# FeNi (C2/m): adjusting biaxial strain in the (100) plane to obtain a required strain normal to the plane

The aim is to find the biaxial strain in the (100) plane at which FeNi (C2/m) attains a strain normal to the plane of 0.46 % (tolerance 0.09 %). Calculations with PBE in VASP 6.6.1 are used to answer this. Results can be obtained at -1.5, -0.75, +0.75 and +1.5 %. Intermediate or additional settings are not available.

The run at +0.75 % returns −0.47 %. At this stage the result is too low. It is known that a crystal that is stretched in a plane usually gets thinner across it. The search therefore moves to −0.75 %, where the value is 0.47 %. This lies within the tolerance, and the search ends here.